### Hunting through crystals that contain oxygen for a target density

Among 12 crystals that contain oxygen, I looked for a density of 6.332 g/cm³ to within 0.200 g/cm³, calculating one candidate at a time with PBEsol in VASP 6.6.1.

For every candidate, the mean atomic mass is already known:

| candidate | structure | mean atomic mass (u) |
|---|---|---|
| Ca2SiO4 | P2_1/c | 24.6 |
| LuAlO3 | P6_3/mmc | 50.0 |
| HgO | P6_3mc | 108.3 |
| BaSr2Mn3O9 | P-3m1 | 41.4 |
| Sr2PtTeO6 | C2/m | 59.4 |
| Os2As2O7 | Fd-3m | 58.4 |
| BaFeO3 | cubic perovskite | 48.2 |
| Sr3Ti2RuO9 | P-3m1 | 40.2 |
| CsCdCO3F | P-6m2 | 46.3 |
| TiSbO3 | P4mm | 43.5 |
| Na8HfO6 | R-3 | 30.6 |
| V2O5 | C2/c | 26.0 |

Among crystals that contain oxygen, earlier results suggest that a higher mean atomic mass mostly goes with a higher density. That gave me a way to choose.

The search opens with Ca2SiO4, whose density turns out to be 3.052 g/cm³.

That is too low, so next comes a crystal with a higher mean atomic mass: Sr2PtTeO6, with 59.4 u. It gives 6.199 g/cm³.

This is the crystal I was looking for, and the search ends after two runs.